**Adjustment of strain along [110] under uniaxial stress to reach the required transverse strain of Rb3Bi (Fm-3m)**

This memo records a search for the strain along [110] under uniaxial stress at which Rb3Bi (Fm-3m) has a transverse strain of −0.25 %, within 0.05 %, using PBEsol in VASP. Runs are available only at the following settings: -1.6, -0.8, +0.8 and +1.6 %.

A first calculation at +1.6 % returns −0.48 %.

Value so far: too low. Known behaviour: a crystal that is stretched in one direction usually shrinks across it. Next setting: +0.8 %, result −0.25 %.

This satisfies the tolerance, so no further runs are needed. Total: two runs.